The question here is which of 11 crystals of space group R3 that contain oxygen reaches a density of 5.979 g/cm³, within 0.100 g/cm³. Candidates are calculated one after the other with PBE+D3, using SIESTA 5.4.2. Each candidate's mean atomic mass was available from the start and is listed below.

| candidate | mean atomic mass (u) |
|---|---|
| MgZnSn2O6 | 42 |
| CdPO3 | 38 |
| MgZnSi2O6 | 24 |
| Al2GaInO6 | 33 |
| MgZnGe2O6 | 33 |
| ZnCdP2O6 | 34 |
| ZnPO3 | 29 |
| MgZnSiGeO6 | 29 |
| AlGaIn2O6 | 42 |
| Lu2AlGaO6 | 54 |
| AlGa2InO6 | 38 |

For crystals of space group R3 that contain oxygen, the mean atomic mass and the density have mostly risen together in earlier results. Those with a higher mean atomic mass tend to have a higher density, and this guides the choice.

The search starts with CdPO3, whose density turns out to be 3.994 g/cm³. Too low, so the next choice is MgZnSn2O6, whose mean atomic mass is higher (42 u). The result is 5.926 g/cm³. The target is met by MgZnSn2O6, with a result of 5.926 g/cm³. This took two runs.